Using PBEsol in VASP, the pressure was adjusted from run to run to bring the band gap of Ba2TiSnO6 (Fm-3m) to 3.22 eV, within 0.01 eV. The available settings are limited to 0, 3, 6 and 9 GPa.

Run 1 is at 0 GPa and gives 2.98 eV. An undershoot at the very first run, which used the outermost setting, leaves a single direction open. Moving one step in that direction, to 3 GPa, gives 3.15 eV.

That moved towards the target without reaching it. Going further, to 6 GPa, yields 3.21 eV. That lies close enough to 3.22 eV, and the search stops after three runs.